Which of 10 crystals that contain tellurium has a volume per atom of 16.7 Å³, within 0.7 Å³? Candidates are calculated one by one with MACE-MPA-0 in MACE 0.3.16.

The table lists the known mean atomic mass of each candidate.

| candidate | mean atomic mass (u) |
|---|---|
| Cd4Te2SeS (Pm) | 102 |
| La3PTe2 (I4/mmm) | 117 |
| MgZnTe2 (P3m1) | 86 |
| Ge3PbTe2Se2 (C2/m) | 105 |
| Sn3PbTe4 (Pm-3m) | 134 |
| CaTiTeO2 (P3m1) | 50 |
| Cd8Te5Se3 (Pm) | 111 |
| Cd3Te2Se (Imm2) | 112 |
| Co3NiTe4 (P2/m) | 93 |
| Si3TeO8 (C2) | 28 |

Among crystals that contain tellurium, earlier results link a higher mean atomic mass to a larger volume per atom in most cases. The search uses this to pick the next candidate.

1. Starting point Cd4Te2SeS, result 32.1 Å³.
2. This is too high, so a crystal with a lower mean atomic mass comes next: CaTiTeO2, whose mean atomic mass is 50 u. It gives 16.6 Å³.

That matches the target of 16.7 Å³, so this crystal is the answer. Search closed after two runs.